In this section I look among 13 crystals of three elements for one whose density of states near the Fermi level is 0.443 states/eV per atom, to within 0.020 states/eV per atom. Each candidate was calculated in turn with r2SCAN, using VASP 6.6.1. The atomic positions and cell shapes are those obtained by an earlier relaxation with rev-vdW-DF2.

For each candidate the mean atomic mass is already known. It is listed in the following table.

| candidate | mean atomic mass (u) |
|---|---|
| TiSnTe4 (P-3m1) | 112.83 |
| ReTeS (P-6m2) | 115.29 |
| WPCl (P-6m2) | 83.42 |
| CuSnO2 (P4/nmm) | 53.56 |
| B3SbN4 (P-6m2) | 26.28 |
| AlPN2 (Pmma) | 21.49 |
| CrSbI (P-6m2) | 100.22 |
| Ni2SbTe2 (P6_3/mmc) | 98.87 |
| WSbCl (P-6m2) | 113.68 |
| TlAuO2 (P4mm) | 108.34 |
| CuSn3O4 (P4mm) | 60.46 |
| InB3N4 (Pmm2) | 25.41 |
| TaPtS4 (P2/m) | 84.05 |

For crystals of three elements, previous results indicate that the density of states near the Fermi level is mostly higher when the mean atomic mass is higher. This tells me which candidate to take next.

The first candidate is CrSbI, with a density of states near the Fermi level of 0.754 states/eV per atom. This is too high, so I turned to a crystal with a lower mean atomic mass: CuSnO2, whose mean atomic mass is 53.56 u. It gives 0.356 states/eV per atom. On a linear estimate, the target corresponds to a mean atomic mass of about 63.76 u. Among the candidates not yet tried, CuSn3O4 is closest with 60.46 u. Its result is 0.197 states/eV per atom. With CuSn3O4 the value went the wrong way, against the expected tendency. Clearly the mean atomic mass does not settle the matter alone, and the search goes on. Since the value falls short of the target, the next candidate should have a higher mean atomic mass. I chose Ni2SbTe2 (98.87 u) and obtained 0.442 states/eV per atom. The calculation for Ni2SbTe2 gives 0.442 states/eV per atom, which satisfies the target. I needed four runs in all.